Which of 16 crystals of three elements has a bulk modulus of 36.58 GPa, within 6.00 GPa? The bulk modulus is calculated with LDA in CP2K 2026.2, one candidate at a time. The table lists the mean nearest-neighbour distance for each candidate, taken from earlier calculations.

\begin{tabular}{lrr}
\hline
candidate & structure & mean nearest-neighbour distance (Å) \\
\hline
Tl2BiSb & P4/mmm & 3.308 \\
In3Br2Cl & P-6m2 & 3.141 \\
BiIO & P4/nmm & 2.672 \\
Zn4Te3Se & Pmm2 & 2.519 \\
Zn2TeSe & P-4m2 & 2.486 \\
ScAlN2 & P-4m2 & 1.950 \\
AlGa4Sb5 & Imm2 & 2.624 \\
CoNiGe4 & R-3m & 2.394 \\
YTiO3 & cubic perovskite & 2.060 \\
Na3PS4 & I-43m & 2.328 \\
Al4AsP3 & Amm2 & 2.361 \\
Si3GeC2 & I-4m2 & 1.971 \\
Ga4Sb3P & P-43m & 2.484 \\
Si5Ge2C & P-42m & 2.118 \\
Sc3BBi & Pm-3m & 2.476 \\
HgZnTe2 & R3m & 2.661 \\
\hline
\end{tabular}

Earlier results for crystals of three elements show that those with a larger mean nearest-neighbour distance mostly have a lower bulk modulus, and this guides the choice.

The first calculation, for In3Br2Cl, gives 20.43 GPa.

The value falls short, so the next candidate has a smaller mean nearest-neighbour distance: BiIO (2.672 Å), giving 37.71 GPa.

This crystal is the one that was looked for, so the search ends here.